Here we search 9 crystals of space group Cmmm that contain oxygen for a shear modulus of 117.8 GPa, to within 1.0 GPa. Each candidate is calculated in turn with r2SCAN, using the unnamed code.

For every candidate, earlier calculations provide the mean nearest-neighbour distance, listed below.

| candidate | mean nearest-neighbour distance (Å) |
|---|---|
| ScWO4 | 1.9710 |
| ZrGeO4 | 1.9356 |
| GeSnO4 | 1.9209 |
| LuWO4 | 1.9904 |
| W2MoO9 | 1.8983 |
| TaIrO4 | 1.9966 |
| HfSi2SnO8 | 1.8374 |
| TiNb3O8 | 1.9857 |
| BaSrHf2O6 | 2.2183 |

For crystals of space group Cmmm that contain oxygen, earlier data suggest the mean nearest-neighbour distance and the shear modulus mostly move in opposite directions: a larger mean nearest-neighbour distance usually means a lower shear modulus. This steers the search.

Candidate one is ScWO4, and it gives 93.7 GPa.

Too low, so the next pick has a smaller mean nearest-neighbour distance. That is HfSi2SnO8, at 1.8374 Å, and it comes out at 140.9 GPa.

Using a linear estimate, a mean nearest-neighbour distance of about 1.9028 Å should hit the target. The best match left is W2MoO9, with 1.8983 Å, and its result is 119.0 GPa.

The last two results, taken on a straight line, suggest a mean nearest-neighbour distance of roughly 1.9016 Å. Nearest to that among the rest is GeSnO4 (1.9209 Å), giving 118.0 GPa.

That matches 117.8 GPa closely enough, so this crystal is the one.